For Al2GaInO6 (R3), the minimum direct gap depends on strain along [0001] under uniaxial stress. Which value gives 5.12 eV, within 0.01 eV? HSE06@PBE calculations in GPAW decide. Each crystal structure was first relaxed with r2SCAN, then used in these calculations. The choice of settings is fixed. Calculations can be done at -2, -1, 0, +1 and +2 %, and at no other values.

At 0 %, the first run gives 5.16 eV. Above target. To learn which way to move, a second run is made at −1 %. It gives 5.18 eV.

A straight line through the last two runs reaches the target near +2.0 %. The closest available setting is +2 %. It gives 5.07 eV. By a straight line through the last two points, the target lies at about +0.6 %. The run at +1 %, the nearest setting, gives 5.12 eV. This is within the tolerance. The search ends.